**Finding the biaxial strain in the (100) plane that gives Al3Cu3AgPt5 (P2/m) a set volume per atom**

Goal: a volume per atom of 13.72 Å³ ± 0.03 Å³ for Al3Cu3AgPt5 (P2/m), by varying the biaxial strain in the (100) plane. Calculations: PBEsol, VASP. Runs can be made at -3, -2, -1 and 0 % only.

The first run, at -3 %, gives 13.40 Å³. The current value is too low. As stretching a crystal usually gives it more volume, -1 % is the setting to try next. It gives 13.66 Å³. Not far enough yet. Further on, at 0 %, the result is 13.80 Å³. Neither -1 % nor 0 %, adjacent settings whose results straddle 13.72 Å³, is within the tolerance. The nearer result is that of -1 %, 13.66 Å³, and interpolating between the two gives roughly -0.6 %.